## Films with (100) faces with a desired band gap

LDA calculations in CP2K 2026.2, one candidate at a time, are used to find which of 13 films with (100) faces reaches a band gap of 0.55 eV within 0.10 eV. Earlier calculations give the mean nearest-neighbour distance of each candidate:

```
candidate,crystal structure,film,mean nearest-neighbour distance (Å)
In3SbAsP(100),Imm2,4.3 Å,2.558
Sc2GeTe3Se(100),Imm2,8.6 Å,2.659
B3AsN2(100),Imm2,4.3 Å,1.592
Sn2TeSe(100),C2/m,14.2 Å,2.875
GeSnTe2(100),–,"12 Å, Sn at the surface",2.851
NaAlSi(100),P4/nmm,6.2 Å,2.673
Zr5Ga9Si6(100),–,"10 Å, Si at the surface",2.655
MgAg3(100),–,"8 Å, Mg at the surface",2.821
CoNi2Si6(100),Immm,7.6 Å,2.283
SnSiO4(100),Pmn2_1,5.9 Å,1.747
Ti2SiGe(100),C2/m,8.7 Å,2.583
CaSO4(100),Cmcm,7.0 Å,1.621
TiO2(100),Pbcn,6.8 Å,1.824
```

Earlier results for films with (100) faces show that a larger mean nearest-neighbour distance mostly goes with a smaller band gap, which guides the choice.

First, TiO2(100) is calculated: 2.53 eV.

The value is too high. In3SbAsP(100), with a larger mean nearest-neighbour distance (2.558 Å), gives 0.97 eV.

From a straight line through the last two points, the target lies at a mean nearest-neighbour distance near 2.756 Å. We calculate MgAg3(100) (2.821 Å) and obtain 0.00 eV.

A linear estimate places the target near a mean nearest-neighbour distance of 2.672 Å. The closest remaining candidate, NaAlSi(100) at 2.673 Å, yields 0.00 eV.

The value is too low. Ti2SiGe(100), with a smaller mean nearest-neighbour distance (2.583 Å), gives 0.00 eV.

The search ends without a match. The results so far and the guiding rule place the wanted mean nearest-neighbour distance between 2.558 Å and 2.583 Å, but no untried candidate falls in this interval. The closest result is that of In3SbAsP(100), at 0.97 eV.